Screening crystals that contain potassium by mean nearest-neighbour distance

The task is to find, among 11 crystals that contain potassium, one with a mean nearest-neighbour distance of 3.1752 Å, to within 0.0500 Å. Each candidate needs its own PET-MAD-S 1.6 calculation in UPET 0.3.1. For each candidate you already know the mean atomic mass, as listed here.

| candidate | mean atomic mass (u) |
|---|---|
| CsKAs2F12 (P-1) | 34 |
| KY2CuS4 (Cmcm) | 51 |
| K2WCl6 (Fm-3m) | 53 |
| Cs2K2Ag2BiSb (Pm) | 111 |
| CsKMg2F6 (Fm-3m) | 33 |
| K2SnI6 (Fm-3m) | 106 |
| KTaS3 (cubic perovskite) | 63 |
| KGaTe2 (I-42d) | 91 |
| KGaF4 (I-4m2) | 31 |
| K4ZnP2 (R-3m) | 41 |
| KScHf2O6 (Amm2) | 54 |

Among crystals that contain potassium, those with a higher mean atomic mass mostly have a larger mean nearest-neighbour distance in earlier results, and this guides our choice.

The search begins with KTaS3. The calculation yields a mean nearest-neighbour distance of 2.6207 Å.

Too low, so you choose KGaTe2, whose mean atomic mass is higher at 91 u. The calculation gives 2.8468 Å.

The result lies below the target. You move to a higher mean atomic mass and pick Cs2K2Ag2BiSb (111 u), which yields 3.2461 Å.

From a linear estimate, the target sits at a mean atomic mass of about 107 u. K2SnI6, with 106 u, is the nearest candidate left and gives 3.1407 Å.

That matches the target of 3.1752 Å, and the search ends after four runs.